AlGaSbP (Pmm2): biaxial strain in the (010) plane required for a specified band gap

Calculations with WC in FLEUR are used to find the biaxial strain in the (010) plane at which AlGaSbP (Pmm2) has a band gap of 0.264 eV, within 0.010 eV. These calculations start from structures relaxed with another method, PBEsol. Only the settings -2, -1, 0 and +2 % are supported for runs.

At 0 %, the first run yields 0.223 eV. The value is below the target, and the direction is not yet known. A second run is made at +2 %, giving 0.000 eV. The last step increased the distance to the target. Switching sides to −1 % gives 0.260 eV. This is within the tolerance of the target, and the search ends after three runs.